**Finding the strain along [001] under uniaxial stress that gives AlP (zinc blende) a chosen volume per atom**

We look for the strain along [001] under uniaxial stress that brings the volume per atom of AlP (zinc blende) to 20.35 Å³, with a tolerance of 0.01 Å³, using PET-MAD-S 1.6+D3(BJ) calculations in UPET. Calculations can only be run at the following settings: -0.75, 0, +0.75 and +1.5 %.

The first run, at +0.75 %, gives 20.29 Å³. Our value is too low. It is known that stretching a crystal usually gives it more volume, so the search continues with +1.5 %. This gives 20.35 Å³. This is within the tolerance, so the search stops here.